Tuning the density of Cu2PbAsP (P4mm) by pressure

The question addressed here is what pressure gives Cu2PbAsP (P4mm) a density of 7.559 g/cm³, allowing a deviation of 0.040 g/cm³. It is answered by calculations with PET-OMat-S in UPET. Calculations are available only at 0, 2, 4, 6 and 8 GPa.

At 0 GPa, the initial calculation yields 6.894 g/cm³. The result up to this point is too low. Given that pressure raises the density, the setting 4 GPa is taken next, and it gives 7.362 g/cm³. From a linear estimate based on the last two runs, about 5.7 GPa is expected to give the target. The calculation is therefore run at 6 GPa and returns 7.556 g/cm³. This value meets the target within the tolerance, and the search is therefore complete.